SiC (P6_3mc): volume per atom as controlled by biaxial strain in the (0001) plane

Using PBE in VASP 6.6.1, the biaxial strain in the (0001) plane was adjusted from run to run to bring the volume per atom of SiC (P6_3mc) to 10.29 Å³, within 0.03 Å³. The available settings are limited to -1.2, 0, +1.2 and +2.4 %.

A first calculation at 0 % returns 10.50 Å³. The value so far is too high. Since stretching a crystal usually gives it more volume, the next run used −1.2 %, which gave 10.27 Å³.

This is within the tolerance of the target, so the search ends here. For exactly 10.29 Å³, interpolation between runs gives a setting of about −1.10 %.